The task is to find which of 12 crystals that contain oxygen has a minimum direct gap of 5.221 eV, within 0.200 eV. The minimum direct gap is calculated for one candidate at a time with r2SCAN+D3(BJ) in VASP 6.6.1.

The candidates and their mean nearest-neighbour distance, as obtained in earlier calculations, are as follows.

| candidate | mean nearest-neighbour distance (Å) |
|---|---|
| SnO (Pmn2_1) | 2.12 |
| Ag2Bi2SO3 (Imm2) | 2.26 |
| Ca4P2O (I4/mmm) | 2.51 |
| SbAsO4 (P2_1/m) | 1.75 |
| Sr2PbO4 (Pbam) | 2.28 |
| CO2 (Pnma) | 1.17 |
| LiHO (P4/nmm) | 1.29 |
| Si3GeO8 (I-42m) | 1.65 |
| TiAs2O6F2 (P-3m1) | 1.69 |
| KNO3 (R3m) | 1.56 |
| BPO4 (I-4) | 1.47 |
| LaCuSeO (P4/nmm) | 2.43 |

For crystals that contain oxygen, previous results indicate that the minimum direct gap is mostly smaller when the mean nearest-neighbour distance is larger. This is used to order the candidates. Starting with Si3GeO8, the result was 4.956 eV. Too low. Following the rule of thumb, KNO3 was chosen next for its smaller mean nearest-neighbour distance of 1.56 Å, and it gave 3.522 eV. Against expectation, KNO3 gave a result further from the target. The mean nearest-neighbour distance does not account for everything, and the search goes on. As the value is too low, the search moved to a smaller mean nearest-neighbour distance, choosing LiHO (1.29 Å). The calculation gave 5.082 eV. The result matches the target of 5.221 eV, so this is the crystal that was looked for. The search took three runs.